# Finding the biaxial strain in the (010) plane that gives Mo2Te3Se (Imm2) a target density

This workflow looks for the biaxial strain in the (010) plane that brings the density of Mo2Te3Se (Imm2) to 7.643 g/cm³, with a tolerance of 0.020 g/cm³. The calculations use LDA in SIESTA. Runs are available only at the following settings: -1, 0, +1 and +2 %.

Starting at 0 %, the calculation returns 7.741 g/cm³.

The next setting follows from the fact that stretching a crystal usually lowers its density. Since the value so far is too high, the run is made at +1 %, and the result is 7.630 g/cm³.

This result is within the tolerance, so the search ends here.

Interpolating the results gives about +0.88 % as the setting where exactly 7.643 g/cm³ would be reached.